## Selection of a crystal by electron affinity from single layers

To find which of 8 single layers reaches an electron affinity of 3.0 eV to within 0.1 eV, candidates were calculated in turn using HSE06 as implemented in Quantum ESPRESSO 7.5. Before the calculations, the structures were relaxed with PBE. Earlier calculations give the band gap for each candidate, as shown below.

<table>
<tr><th>candidate</th><th>band gap (eV)</th></tr>
<tr><td>ZrPtS4</td><td>1.6</td></tr>
<tr><td>MgCl2</td><td>7.3</td></tr>
<tr><td>MgHgCl4</td><td>3.7</td></tr>
<tr><td>MgZnCl4</td><td>5.9</td></tr>
<tr><td>MnCl2</td><td>4.7</td></tr>
<tr><td>MgCdCl4</td><td>5.4</td></tr>
<tr><td>CdCl2</td><td>5.0</td></tr>
<tr><td>ZnCl2</td><td>5.8</td></tr>
</table>

Among single layers, a larger band gap has in earlier results mostly gone with a smaller electron affinity, which served as a guide in choosing the next candidate.

The first candidate is MgCl2, whose electron affinity comes out as 1.9 eV. As the value is below the target, MgCdCl4 is chosen next for its smaller band gap of 5.4 eV, and it gives 3.5 eV. The straight line connecting the two most recent results reaches the target at a band gap of about 6.0 eV, so MgZnCl4, with 5.9 eV, is calculated next. It gives 3.1 eV. Its result meets the target of 3.0 eV within the tolerance, which identifies it as the crystal sought.